To identify which of 13 crystals that contain selenium has a density of 5.0 g/cm³, within 0.1 g/cm³, candidates are calculated singly with PET-MAD-S 1.6 in UPET. For every candidate, the mean atomic mass is known in advance, as listed here.

| candidate | structure | mean atomic mass (u) |
|---|---|---|
| Sn3Pb4Se2S5 | R3m | 107.4 |
| PdSe2 | Pa-3 | 88.1 |
| InAuSeS | R3m | 105.7 |
| MgSnSe2 | P-6m2 | 75.2 |
| Mg3CdHgSe5 | Imm2 | 78.1 |
| Hg3Te2Se | P3m1 | 156.0 |
| BaHgGeSe4 | Ama2 | 103.8 |
| LuScTa2Se8 | Cm | 101.1 |
| YSe | rock salt | 83.9 |
| Cu5SeS4 | R3m | 52.5 |
| Mg3Zn2Cd4Se9 | Cm | 75.8 |
| TiCu4GeSe6 | Cm | 70.7 |
| CdHg3Pb2Te4Se2 | Cm | 149.7 |

Earlier results for crystals that contain selenium show that a higher mean atomic mass mostly comes with a higher density. This trend guides the choice of candidates.

1. For InAuSeS, the first candidate, the density comes out as 8.3 g/cm³.
2. This is above the target, so the next candidate has a lower mean atomic mass: Cu5SeS4, with a mean atomic mass of 52.5 u. It gives 4.9 g/cm³.

The search ends here, since this crystal meets the target within the tolerance.